We want the strain along [11-20] under uniaxial stress that brings the maximum zone-centre phonon frequency without LO shift of WMoS4 (P-6m2) to 462.68 cm⁻¹, to within 0.40 cm⁻¹. Calculations with PBE+D3(BJ) in VASP 6.6.1 are used to find it. Only the settings -2.4, -1.2, 0, +1.2 and +2.4 % can be used for runs.

At 0 %, the first calculation gives 467.09 cm⁻¹. The value is too high. With only one run we cannot tell the direction, so we try +2.4 % next and get 462.83 cm⁻¹. This meets the target within the tolerance, and the search is complete after two runs.